The question is at which biaxial strain in the (001) plane the static permittivity of HfO2 (P4_2/nmc) reaches 61, within 1. This is answered by calculations with PBEsol in VASP. The available settings are limited to -1.5, -1, -0.5 and 0 %.

A first calculation was made at -0.5 %, giving 52.

Too low a value is obtained. To find the direction, a further run was made at -1.5 %, with a result of 41.

A straight line through the last two runs reaches the target at about +0.32 %. The nearest available setting is 0 %, which gives 61.

The target of 61 is thus met within tolerance, and the search stops here.